# Which of the films that contain scandium reaches a target ionisation energy

We search 12 films that contain scandium for one with an ionisation energy of 3.75 eV within 0.05 eV, calculating the ionisation energy with PBEsol in SIESTA for one candidate at a time. The following table gives the band gap of each candidate as obtained in earlier calculations.

```
candidate,crystal structure,film,band gap (eV)
Ba3Sc2O6(101),I4/mmm,12.1 Å,2.49
Sc4InN5(110),I4/mmm,9.0 Å,0.79
YScInN3(010),Imm2,9.4 Å,1.17
Sc2CS(11-20),P3m1,5.6 Å,1.12
ScCoTe(110),half-Heusler,4.2 Å,0.28
ScPdSb(110),half-Heusler,4.4 Å,0.59
Sc3GaIn2N6(010),C2/m,14.4 Å,0.69
Sc3AlN4(010),C2/m,6.2 Å,0.94
Cs2NaScI6(110),Fm-3m,8.4 Å,2.42
NaScTeS(11-20),R3m,6.0 Å,0.91
Sc3AlInN5(010),Cm,8.9 Å,1.48
Sc2In3N5(110),–,"8 Å, Sc at the surface",0.00
```

The choice follows a trend from earlier results for films that contain scandium: those with a larger band gap mostly show a higher ionisation energy.

The first candidate, Sc2In3N5(110), gives 3.38 eV.

Being below the target, this points to a crystal with a larger band gap, and ScCoTe(110), at 0.28 eV, yields 3.09 eV.

The calculation for ScCoTe(110) runs against the rule of thumb and moves away from the target, so factors besides band gap play a role. We continue. Since the result is too low, the next candidate has a larger band gap. For Sc3AlN4(010) (0.94 eV), we obtain 3.27 eV.

Since the result is too low, the next candidate has a larger band gap. For Sc3AlInN5(010) (1.48 eV), we obtain 4.00 eV.

The last two results place the target at a band gap of about 1.30 eV on a straight line. Nearest among the remaining crystals is YScInN3(010) (1.17 eV), which gave 3.73 eV.

With this result, the search finds the crystal that matches the target of 3.75 eV.